### Adjusting the pressure until Li2Cd2AsN (R3m) has the wanted density

The question is at which pressure the density of Li2Cd2AsN (R3m) reaches 6.3 g/cm³, within 0.1 g/cm³. I answer it with PBEsol calculations in VASP. I can run the calculations at 0, 5, 10 and 15 GPa and at no other settings.

The first run, at 0 GPa, gives 5.6 g/cm³. The value so far is too low. Since pressure raises the density, I move to 10 GPa, which gives 6.3 g/cm³. That is within the tolerance, and the search stops here.